This search looks for the biaxial strain in the (0001) plane that gives TiCrC2 (R-3m) a volume per atom of 9.125 Å³, within 0.009 Å³. All runs use PBEsol in VASP. Runs can only be done at the following settings: 0, +0.5, +1 and +1.5 %.

The first run, at +0.5 %, gives 9.001 Å³. Given that stretching a crystal usually gives it more volume, and with the last value too low, the search moves on to +1 %. That run gives 9.062 Å³.

Drawing a straight line through the last two results puts the target near +1.52 %. We run the closest setting, +1.5 %, and get 9.123 Å³. This is close enough to the target of 9.125 Å³, which ends the search after three runs.